## Screening of elemental crystals for a given shear modulus

Among 10 elemental crystals, we searched for one with a shear modulus of 61.9 GPa to within 8.0 GPa. Each candidate was calculated in turn with PBEsol as implemented in VASP. The following table reports, for each candidate, the mean nearest-neighbour distance obtained in earlier calculations.

<table>
<tr><th>candidate</th><th>structure</th><th>mean nearest-neighbour distance (Å)</th></tr>
<tr><td>Al</td><td>P6_3/mmc</td><td>2.82</td></tr>
<tr><td>Cu</td><td>fcc</td><td>2.52</td></tr>
<tr><td>C</td><td>R-3</td><td>1.50</td></tr>
<tr><td>Ge</td><td>Cmcm</td><td>2.45</td></tr>
<tr><td>Ir</td><td>fcc</td><td>2.71</td></tr>
<tr><td>As</td><td>Pm-3m</td><td>2.69</td></tr>
<tr><td>Sc</td><td>hcp</td><td>3.17</td></tr>
<tr><td>Lu</td><td>hcp</td><td>3.35</td></tr>
<tr><td>Y</td><td>hcp</td><td>3.48</td></tr>
<tr><td>W</td><td>Pm-3n</td><td>2.59</td></tr>
</table>

For elemental crystals, earlier results indicate that the shear modulus is mostly lower where the mean nearest-neighbour distance is larger. The choice of candidates follows this trend.

As was calculated first and gave a shear modulus of 40.1 GPa. The last result fell short of the target. We therefore moved to a smaller mean nearest-neighbour distance and calculated Cu (2.52 Å), obtaining 58.8 GPa. It is therefore the crystal that was looked for. The search required two runs.